Mg2Sn (antifluorite): the biaxial strain in the (001) plane needed for a wanted volume per atom

I search for the biaxial strain in the (001) plane that brings the volume per atom of Mg2Sn (antifluorite) to 25.990 Å³ ± 0.040 Å³, calculating with PET-OMat-S in UPET. Available settings: -1, 0, +1 and +2 %. Calculations at other settings are not possible.

At 0 %, the result is 26.260 Å³.

So far the result is too high. Because stretching a crystal usually gives it more volume, the next run used −1 %. It gives 25.974 Å³.

The value is close enough to 25.990 Å³, so I end the search after two runs.